Candidates from a set of 11 crystals of four elements are calculated in turn, with PBEsol+D3(BJ) in GPAW 26.7.0, until one has a band gap within 0.08 eV of 2.01 eV. The structures used here are those obtained by relaxation with HSE06.

For all candidates, the mean atomic mass is known in advance. The values are as follows.

| candidate | structure | mean atomic mass (u) |
|---|---|---|
| Zn2GaAgS4 | I-4 | 54.57 |
| Mg2Cd3Te3Se2 | Cm | 92.66 |
| MgAg2SnTe4 | I-4 | 108.64 |
| MgAg2SnTe4 | I-42m | 108.64 |
| Al5Ga3P4N4 | P1 | 32.75 |
| AgHgSI | Pmma | 116.86 |
| Cd2HgC3N6 | C2/m | 45.46 |
| BaLiCuO2 | Imma | 47.96 |
| MgAg2SnSe4 | I-42m | 84.33 |
| Zn2GaAgS4 | Ama2 | 54.57 |
| Mg3ZnSe2S2 | Pm | 45.04 |

The choice is guided by earlier results for crystals of four elements. In these, a higher mean atomic mass mostly accompanies a smaller band gap.

Starting with Mg3ZnSe2S2, the result is 2.13 eV. A value above the target calls for a higher mean atomic mass. The choice is BaLiCuO2, whose mean atomic mass is 47.96 u, and its result is 2.02 eV. This is the crystal sought. The search ends after two runs.